Using non-SCC DFTB in DFTB+, the biaxial strain in the (111) plane was adjusted from run to run to bring the strain normal to the plane of C (diamond) to -0.12 %, within 0.01 %. The available settings are limited to -1, -0.5, +0.5 and +1 %.

Starting at -0.5 %, the value obtained is 0.06 %. The value so far is too high. Since a crystal that is stretched in a plane usually gets thinner across it, the next run used +1 %, which gave -0.12 %. This is within the tolerance of the target, so the search ends here.